PBEsol calculations in Quantum ESPRESSO 7.5 locate the pressure that gives AlNi2W (Heusler) a minimum optical phonon frequency of 183 cm⁻¹, within 1 cm⁻¹. We can run calculations only at 0, 4, 8, 12 and 16 GPa.

At 0 GPa, the first run yields 155 cm⁻¹.

The search opens at the extreme end of the range, and the result there is too low. That leaves settings on one side only. We run 4 GPa next and obtain 162 cm⁻¹.

A straight line through the last two runs reaches the target at about 16.0 GPa. The nearest available setting is 16 GPa, which gives 183 cm⁻¹.

That meets the target of 183 cm⁻¹ within the tolerance, and the search stops.